### Matching a required minimum direct gap within a set of crystals of space group R3m

Using HSE06 in VASP 6.6.1, the minimum direct gap is calculated for one candidate after another, in order to find which of 12 crystals of space group R3m reaches 1.62 eV within 0.10 eV. All calculations use crystal structures that had previously been relaxed with r2SCAN.

For each candidate, the already known mean atomic mass is listed below.

```
candidate	mean atomic mass (u)
Al2AsP	40.0
Al3Ga4Sb7	86.6
Zn2HgS3	71.3
Ga3AlAs4	67.0
CdGeTeS	86.2
YAlO3	32.8
AlCdSbS	73.3
Zn3Be2TeS4	47.0
Zn2Cd2TeS3	72.4
ZnO	40.7
AuSbS2	95.7
GeSn4Te4Se	113.7
```

The choice is guided by earlier results for crystals of space group R3m: where the mean atomic mass is higher, the minimum direct gap mostly takes a smaller value. The first crystal calculated is YAlO3, with a result of 5.28 eV. To lower the result, the search moves to a higher mean atomic mass: AuSbS2, with 95.7 u, gives 1.10 eV. A straight line through the last two results puts the target at a mean atomic mass of about 87.9 u. Of the crystals left, Al3Ga4Sb7 comes nearest, with 86.6 u. It gives 1.12 eV. To raise the result, the search moves to a lower mean atomic mass: AlCdSbS, with 73.3 u, gives 1.03 eV. The result for AlCdSbS moved away from the target, contrary to the rule of thumb. The mean atomic mass is therefore not all that determines the result. The search continues. Since the value is too low, a candidate with a lower mean atomic mass is chosen, namely Ga3AlAs4 (67.0 u). The calculation gives 1.59 eV. This crystal is therefore the one sought, and the search ends.